Strain along [001] under uniaxial stress and the mean nearest-neighbour distance of SiO2 (rutile)

We search for the strain along [001] under uniaxial stress that brings the mean nearest-neighbour distance of SiO2 (rutile) to 1.8005 Å within 0.0010 Å, using MACE-MPA-0 in MACE. The available runs cover 0, +0.75, +1.5 and +2.25 % and no settings in between.

At 0 %, the first run yields 1.7792 Å.

The current result is too low, and stretching a crystal usually moves its atoms apart. The search therefore tries +0.75 % next and obtains 1.7860 Å.

The straight line through the two latest runs hits the target at about +2.35 %. We take +2.25 %, the nearest setting, and obtain 1.8000 Å.

This lies within the tolerance around the target of 1.8005 Å, so the search stops after three runs.

All runs described so far appear in the table below in the order they were made.

```
strain (%)  mean nearest-neighbour distance (Å)
0                                        1.7792
0.75                                     1.7860
2.25                                     1.8000
```